We have 13 crystals of four elements and want one with a mean nearest-neighbour distance of 2.19 Å, within 0.02 Å. The mean nearest-neighbour distance is calculated for one candidate at a time, with LDA using Quantum ESPRESSO.

Each candidate's mean atomic mass is known in advance. The values are as follows.

| candidate | structure | mean atomic mass (u) |
|---|---|---|
| HfTiPC | P4/mmm | 67.3 |
| YGa2InN4 | P-42m | 49.9 |
| La2AlFeO6 | Fm-3m | 45.7 |
| Sr2CrMoO6 | P4/mmm | 41.9 |
| Ca2TaSnO6 | P4/mmm | 47.6 |
| NbPbNO2 | P4/mmm | 69.2 |
| Ga6SbAs3N2 | P3m1 | 66.1 |
| AlBAsN | P-6m2 | 31.7 |
| Ag4HgRh2Si | R3m | 108.2 |
| YAlGaN3 | Cm | 37.9 |
| GeSnPb2C2 | P3m1 | 105.0 |
| Sc2AlGaO6 | P-6m2 | 28.3 |
| TiNb2SiC4 | P3m1 | 38.7 |

For crystals of four elements, a higher mean atomic mass has mostly gone together with a larger mean nearest-neighbour distance in earlier results. We use this to decide which candidate to try.

1. Our first choice is Sr2CrMoO6, and its mean nearest-neighbour distance turns out to be 2.05 Å.
2. As the value falls short of the target, a crystal with a higher mean atomic mass is chosen next. This is Ga6SbAs3N2, at 66.1 u, and the result is 2.20 Å.

That is close enough to 2.19 Å, and the search ends with this crystal.